Which of 12 films that contain sulfur has an electron affinity of 3.184 eV, to within 0.060 eV? The electron affinity is obtained candidate by candidate from HSE03 calculations in VASP 6.6.1. Before these calculations, the structures had been relaxed using PBEsol.

Each candidate's band gap has been determined in earlier calculations. The values are as follows.

```
candidate         crystal structure                    film  band gap (eV)
Bi2SO2(100)                  I4/mmm                   3.8 Å           2.33
MgHg2SeS2(100)                I-4m2                   8.4 Å           1.72
NaCrS2(11-20)                 P-3m1                   7.0 Å           1.24
TiSnS4(110)                    Imma                  10.0 Å           1.49
Pb2TeS(110)                  P4/mmm                   9.4 Å           0.51
LiAlS2(11-20)                  P3m1                   5.6 Å           3.74
Ge2SnSe2S(11-20)               P3m1                   7.9 Å           1.13
Cd2SeS(11-20)                     –  8 Å, Se at the surface           2.60
Zn5TeSe2S2(100)                Imm2                   8.0 Å           2.30
CdZnS2(11-20)                  P3m1                   3.9 Å           3.55
CdPbSeS(11-20)                  R3m                   4.1 Å           2.46
TiAg4S4(100)                  I-42m                  11.8 Å           1.52
```

Earlier calculations on films that contain sulfur indicate that band gap and electron affinity mostly move in opposite directions: a larger band gap usually accompanies a smaller electron affinity. The candidates are chosen accordingly.

For the first candidate, Pb2TeS(110), the calculation gives 3.890 eV. A result above the target calls for a crystal with a larger band gap. The next candidate, TiAg4S4(100) (1.52 eV), gives 4.551 eV. Against the expected trend, TiAg4S4(100) gives a result further from the target. The band gap is evidently not the only factor, and the search goes on. As the result exceeds the target, the next candidate has a larger band gap. This is CdZnS2(11-20), at 3.55 eV, which gives 3.227 eV. With its result inside the tolerance, this crystal is the one sought, and no further candidates are examined.